Calculations with PET-MAD-S 1.6, run in UPET 0.3.1, are used to find the pressure that brings the volume per atom of InAuSeS (R3m) to 19.97 Å³, allowing 0.08 Å³ either way. The choice is limited, as the calculations can be carried out only at 0, 2, 4 and 6 GPa.

A first calculation at 0 GPa comes out at 21.18 Å³.

Because pressure lowers the volume per atom, a value that is too high points towards 2 GPa. Running that setting yields 20.64 Å³.

If the last two results are joined by a straight line, the target lies at about 4.5 GPa. The nearest setting available, 4 GPa, gives 20.14 Å³.

We are heading the right way but have not gone far enough, so 6 GPa comes next. It gives 19.72 Å³.

The search ends without a match. The target of 19.97 Å³ lies between the results for 4 GPa and 6 GPa, which are neighbouring settings, but neither comes within the tolerance. The closer of the two is 4 GPa, at 20.14 Å³, and a straight line between the two results would reach the target at about 4.8 GPa.